### Determination of the strain along [110] under uniaxial stress that yields a target uniaxial stress in Pb4Te3Se (Pm-3m)

We determine the strain along [110] under uniaxial stress at which the uniaxial stress of Pb4Te3Se (Pm-3m) reaches -0.53 GPa to within 0.07 GPa, using PET-MAD-S 1.6 calculations performed with UPET. Calculations could be carried out only at -2, -1, +1 and +2 %.

A first calculation is made at -1 %, giving -0.31 GPa.

The current value is too high. As more stretching needs more tensile stress, the appropriate next setting is -2 %, for which the calculation returned -0.65 GPa. With the target of -0.53 GPa falling between the results for -2 % and -1 %, and no further setting available between them, the search ends without a result inside the tolerance. The nearest value, -0.65 GPa, is obtained for -2 %. By linear interpolation, the target would correspond to approximately -1.6 %.